# Finding the strain along [001] under uniaxial stress at which Al6AsP5 (Cm) reaches a set uniaxial stress

Calculations with PBEsol in VASP 6.6.1 determine at which strain along [001] under uniaxial stress the uniaxial stress of Al6AsP5 (Cm) reaches -1.3 GPa, to within 0.2 GPa. Calculations are available only at -2, -1, +1 and +2 %.

The search starts at +2 %, which gives 2.4 GPa. The value so far is too high. Since more stretching needs more tensile stress, the next run uses +1 %, which gives 1.2 GPa. The linear estimate from the last two runs is about -1.1 %. The closest setting available is -1 %, which gives -1.2 GPa. The result lies close enough to -1.3 GPa, within the tolerance, and the search is complete.

For reference, the full set of runs follows in chronological order.

| strain (%) | uniaxial stress (GPa) |
|---|---|
| 2 | 2.4 |
| 1 | 1.2 |
| -1 | -1.2 |